# Search among crystals of space group Cm for a given effective electron mass

An effective electron mass of 0.210 mₑ, within 0.008 mₑ, is the target for a search among 11 crystals of space group Cm. The calculations use PBE+D3(BJ) in CP2K, one candidate after another. All structures come from an earlier relaxation with PBEsol.

Each candidate's minimum direct gap, as found in earlier calculations, appears in the table below.

```
candidate     minimum direct gap (eV)
AlGaO3                          3.292
AlGaIn4P6                       1.033
MgZnO2                          1.867
AlGa5As2P4                      1.356
Al3GaIn2N6                      1.632
SiGeSnN4                        1.258
MgZn2CdO4                       0.889
Cs2Ge2I3Br3                     0.514
Ga3InO6                         1.838
Al4Ga2Sb3As3                    0.403
In2SiGeO7                       2.480
```

The search is guided by a trend seen in earlier results for crystals of space group Cm: where the minimum direct gap is larger, the effective electron mass is mostly larger as well.

First comes MgZnO2. Its effective electron mass is 0.259 mₑ. Since the value lies above the target, AlGa5As2P4 is chosen next for its smaller minimum direct gap of 1.356 eV. It yields 0.128 mₑ. A straight line through the last two results puts the target at a minimum direct gap of about 1.676 eV. Of the crystals left, Al3GaIn2N6 comes nearest (1.632 eV) and gives 0.205 mₑ. The result lies within the tolerance, so this crystal is the one sought. The search took three runs.